At which pressure does the Fermi velocity of MgAu (CsCl type) come to 13.239 ×10⁵ m/s, to within 0.009 ×10⁵ m/s? Calculations with LDA in FLEUR MaX-R8.1 are used to find out. The crystal structures had been relaxed with PBEsol before these calculations. Permitted settings for the runs: 0, 4, 8 and 12 GPa.

At 0 GPa, the calculated value is 13.072 ×10⁵ m/s.

The first run used a setting at one end of the range, and its result was too low. Only settings on one side of it remain, so 4 GPa is run next. It gives 13.134 ×10⁵ m/s.

A straight line through the last two points meets the target at about 10.8 GPa, so the next run is at 12 GPa, the nearest available setting. It gives 13.243 ×10⁵ m/s.

The result is within the tolerance, so no further runs are needed. Total: three runs.